Among 12 barium-doped crystals, which one has a change in volume per atom of 1.36 %, to within 0.30 %? Each candidate is calculated in turn with PBE, using VASP.

Earlier calculations have already provided the distance to the site's neighbours for all the candidates, which are listed here.

```
candidate  crystal structure                      defect  mean distance to neighbours (Å)
TiSnPb2O6               P4mm  Ba-doped, cell of 40 atoms                             2.79
La4Y2O9                 P3m1  Ba-doped, cell of 45 atoms                             2.55
NaFeO2                  C2/m  Ba-doped, cell of 32 atoms                             2.54
LaNbO4                I4_1/a  Ba-doped, cell of 24 atoms                             2.69
K5Sr2Sb3              I4/mmm  Ba-doped, cell of 30 atoms                             3.94
KNbSO2                  P4mm  Ba-doped, cell of 30 atoms                             2.96
Cs2SnCl6               Fm-3m  Ba-doped, cell of 36 atoms                             3.53
Rb2Hf2O5              P4/mmm  Ba-doped, cell of 36 atoms                             3.21
CsO2                  I4/mmm  Ba-doped, cell of 24 atoms                             2.83
LaYO3                  P-3m1  Ba-doped, cell of 30 atoms                             2.78
Rb                       bcc  Ba-doped, cell of 32 atoms                             4.87
ScN                rock salt  Ba-doped, cell of 32 atoms                             2.50
```

Earlier results for barium-doped crystals show that those with a larger distance to the site's neighbours mostly have a smaller change in volume per atom, and we use this to guide the choice. First, Ba-doped TiSnPb2O6 is calculated, giving a change in volume per atom of 0.49 %. The result is below the target, so we move to a crystal with a smaller distance to the site's neighbours. We choose Ba-doped La4Y2O9 (2.55 Å), which gives 1.18 %. This crystal meets the requirement, so no further candidates need to be checked.